## Which of the crystals of space group R3m has the wanted minimum direct gap

Let us find, among 14 crystals of space group R3m, one whose minimum direct gap is 0.737 eV within 0.050 eV. We calculate the candidates one by one with PBE+D4 in CP2K.

Earlier calculations give the volume per atom for each candidate, as listed here.

```
candidate   volume per atom (Å³)
MgZnO2                     12.26
AlGa4As3P2                 21.77
MgZn3CdTe5                 30.60
Sb2Te2Se                   29.96
In4TeSeS2                  29.05
BiSbS3                     24.51
AlTlP2                     23.64
Al4TeSeS2                  24.05
GaInTeSe                   29.51
CuSbSeO                    18.88
Cd5Se2S3                   26.73
B2SbAs                     15.82
Ga4TeSeS2                  23.96
InTe                       35.54
```

For crystals of space group R3m, earlier results show the volume per atom and the minimum direct gap mostly moving in opposite directions, so a larger volume per atom suggests a smaller minimum direct gap. That guides our choice.

As a first try we take B2SbAs. The calculated minimum direct gap is 1.460 eV. Too high a result points to a larger volume per atom, and BiSbS3, at 24.51 Å³, is calculated next, yielding 0.249 eV. Drawing a straight line through the last two points, we expect the target near a volume per atom of 21.01 Å³. The closest candidate left is AlGa4As3P2, at 21.77 Å³. Its result is 0.825 eV. From the last two results, a straight line points to a volume per atom of about 22.19 Å³. Among those left, AlTlP2 is closest with 23.64 Å³. The calculation gives 0.477 eV. The search ends without finding a suitable crystal. By our rule and the values computed so far, the volume per atom should lie between 21.77 Å³ and 23.64 Å³, yet none of the remaining candidates falls there. The closest result was for AlGa4As3P2, which gave 0.825 eV.